Out of 13 crystals of three elements, the search looks for one with a Debye temperature of 392 K ± 10 K. Each candidate is calculated in turn with PET-OMat-S in UPET. For reference, the volumes per atom of the candidates, taken from earlier calculations, are as follows.

```
candidate	volume per atom (Å³)
MnFeCo (P3m1)	10.3
Ru3W3P2 (Pm)	14.6
NiCu3Pt (P3m1)	13.7
Pd3PtS4 (Fmmm)	19.2
Rh4SnAs (R-3m)	17.2
Co4Ni2Ru (Cm)	11.3
Ga5As4P (R3m)	23.2
Co6NiAg (P-6m2)	11.7
MgZnSe2 (Pmc2_1)	25.3
NbGaNi2 (P4/mmm)	13.3
MoTe2O9 (Cmmm)	15.0
CoNi6Pt (P4/mmm)	11.5
Al3CoCu (P3m1)	14.2
```

The search draws on a tendency seen in earlier results for crystals of three elements, where those with a larger volume per atom mostly have a lower Debye temperature.

1. Ga5As4P is taken first. Its Debye temperature comes out as 331 K.
2. This result is too low. A crystal with a smaller volume per atom is therefore next. This is Pd3PtS4, with a volume per atom of 19.2 Å³. It gives 233 K.
3. Against the guiding tendency, the value for Pd3PtS4 is further from the target. The search continues, taking this into account, since the volume per atom is not decisive on its own. Since the result is below target, NiCu3Pt is chosen for its smaller volume per atom of 13.7 Å³. It gives 220 K.
4. For NiCu3Pt, the value departed from the target against expectation, which indicates that the volume per atom is not the only relevant factor. Since the result is below target, MnFeCo is chosen for its smaller volume per atom of 10.3 Å³. It gives 556 K.
5. A linear estimate from the last two results places the target near a volume per atom of 12.0 Å³. The closest remaining candidate is Co6NiAg, at 11.7 Å³, which yields 414 K.
6. The value is above the target. Next comes a crystal with a larger volume per atom: NbGaNi2, at 13.3 Å³. Its result is 398 K.

With this result the target of 392 K is met within the tolerance, and this crystal is therefore the answer.